The aim is to find the shear strain between [001] and [100] at which the mean nearest-neighbour distance of Si4Ge5Sn (Imm2) reaches 2.4348 Å, within 0.0004 Å. This is determined by calculations with MACE-MPA-0 in MACE 0.3.16. Calculations are available only at the following settings: 0, +1.5, +3 and +4.5 %.

Starting at +3 %, the value obtained is 2.4299 Å.

Being below the target, this result calls for a second run to show the direction of change. At +4.5 %, the value is 2.4241 Å.

On a linear estimate from the last two runs, the target lies near +1.7 %. The closest setting available is +1.5 %, and the result there is 2.4336 Å.

The direction of the last step was correct, though the target was not yet reached. A run at 0 %, further along, yields 2.4346 Å.

The deviation from 2.4348 Å is within the tolerance. The search is therefore complete after four runs.